Using the unnamed code with PBEsol, we calculate the minimum optical phonon frequency of 10 crystals that contain arsenic one at a time, until one reaches 45.2 cm⁻¹ within 1.0 cm⁻¹. The table below summarizes the volume per atom of each candidate, taken from earlier calculations.

\begin{tabular}{lrr}
\hline
candidate & structure & volume per atom (Å³) \\
\hline
Ga4Sb3As & P-43m & 27.026 \\
MnInAsSe & R3m & 26.336 \\
In3AsP2 & P-4m2 & 26.282 \\
AlGa2As3 & P3m1 & 22.714 \\
In5As2P3 & Imm2 & 26.462 \\
Ga4SbAs3 & Amm2 & 24.149 \\
NbAsO4 & P-1 & 13.430 \\
Al5As3P2 & R3m & 21.854 \\
Ga8As4P3N & R3m & 20.091 \\
Ga5As2P3 & Imm2 & 21.083 \\
\hline
\end{tabular}

The choice is guided by what earlier results show for crystals that contain arsenic. Within this group, a larger volume per atom mostly comes with a lower minimum optical phonon frequency.

The first candidate is In3AsP2, and its minimum optical phonon frequency comes out as 41.1 cm⁻¹. Since the value is too low, the next candidate should have a smaller volume per atom. We take Ga4SbAs3, with 24.149 Å³, which gives 44.7 cm⁻¹. That matches the target of 45.2 cm⁻¹, so this is the crystal we wanted, and the search is complete after two runs.